The search concerns 13 crystals that contain iron, of which one with a net spin moment per atom of 1.872 μB (within 0.070 μB) is wanted. Each net spin moment per atom is calculated separately with PBE in VASP. Earlier calculations give the following values of the density of states near the Fermi level for the candidates.

\begin{tabular}{lrr}
\hline
candidate & structure & DOS within 0.2 eV of the Fermi level (states/eV per atom) \\
\hline
LiMnFeNi & Pmmm & 0.77 \\
Fe2Pt & CdI2 type & 1.01 \\
TaFePb2Se6 & Fm-3m & 0.72 \\
Fe2TeO & P2\_1/m & 0.70 \\
Zn4FeCu & P6/mmm & 0.52 \\
Y2Al3Fe & R-3m & 0.85 \\
Fe6NiPt & P4/mmm & 0.92 \\
Fe3Co7 & P3m1 & 1.10 \\
Fe2SbP & P-6m2 & 0.94 \\
MnFe2Ge & Heusler & 1.04 \\
Mn2FeGe & Ama2 & 0.79 \\
Fe2Co3Cu3 & P4mm & 0.85 \\
Mn2FeCo & P4/mmm & 0.98 \\
\hline
\end{tabular}

Earlier results for crystals that contain iron indicate that a higher density of states near the Fermi level mostly comes with a larger net spin moment per atom, and the candidates are chosen with this in mind. The first candidate is Fe2TeO, for which a net spin moment per atom of 0.213 μB is obtained. This is too low, so a crystal with a higher density of states near the Fermi level is taken next: Fe3Co7, with 1.10 states/eV per atom. It gives 1.840 μB. The target is met by this crystal, so no further candidates are examined.